For InAs (zinc blende), the volume per atom is to reach 29.6 Å³, within 0.3 Å³. The share of As replaced by Sb needed for this is found with PBE calculations in VASP 6.6.1. The available runs are limited to 0, 25, 50, 75 and 100 %.

At 50 %, the first run gives 33.0 Å³.

This lies above the target. To find the direction, a second run is made at 0 %. The result is 29.7 Å³.

This is within the tolerance. The search ends here.